The question here is the biaxial strain in its plane at which VSe2 (single layer) attains a mean nearest-neighbour distance of 2.467 Å, within 0.001 Å, and it is answered by calculations with PBEsol in Quantum ESPRESSO. Runs could be performed at 0, +0.5, +1 and +1.5 % and at no other settings.

At 0 %, the first run yields 2.457 Å. The value so far was too low. Since stretching a crystal usually moves its atoms apart, the next run moved to +1 %, which gave 2.463 Å. Drawing a straight line through the last two results puts the target near +1.67 %, so the next run is at +1.5 %, the closest setting available. It gives 2.467 Å. That result is within the tolerance, and no further runs were needed.